## Finding the pressure that gives CsCl (rock salt) a chosen mean nearest-neighbour distance

The pressure is varied until the mean nearest-neighbour distance of CsCl (rock salt) comes to 3.48 Å, within 0.01 Å. The runs use LAK in VASP. Only 0, 1, 2, 3 and 4 GPa are possible as settings for the runs.

Starting at 2 GPa, the calculation gives 3.38 Å. The current result is too low, and pressure usually brings the atoms closer together. The search therefore continues with 0 GPa, which gives 3.48 Å. That meets the target within the tolerance, so the search finishes with two runs.